Which of the crystals of space group C2 came closest to the wanted band gap

Which of 9 crystals of space group C2 had a band gap of 3.01 eV, within 0.20 eV? To find out, we calculated the band gap of one candidate at a time, using PBEsol in ABINIT.

The mean atomic mass of each candidate was known beforehand and is listed below.

| candidate | mean atomic mass (u) |
|---|---|
| LuYMg | 96.1 |
| Si2GeSnO8 | 31.3 |
| ScAlSi2O7 | 21.8 |
| Ti2GaSeS2 | 51.4 |
| YScSi2O7 | 27.5 |
| Sc4Te3Se3 | 80.0 |
| TaNb3P4 | 72.9 |
| Ti2SnO6 | 34.5 |
| WC3O8 | 29.0 |

Our choice was guided by earlier results for crystals of space group C2. In those, a higher mean atomic mass had mostly come with a smaller band gap.

The first candidate was YScSi2O7, and its band gap came out as 4.75 eV. Too high. We moved to a crystal with a higher mean atomic mass and chose Ti2GaSeS2, at 51.4 u. Its result was 0.00 eV. A straight line through the last two results gave about 36.3 u for the mean atomic mass we needed. The closest candidate still available was Ti2SnO6, at 34.5 u, and it gave 3.66 eV. At this point the search stopped without a match. Based on the results so far and the rule that guided the search, the crystal we wanted should have had a mean atomic mass between 34.5 u and 51.4 u, but none of the untried candidates fell in that range. The closest result came from Ti2SnO6, with 3.66 eV.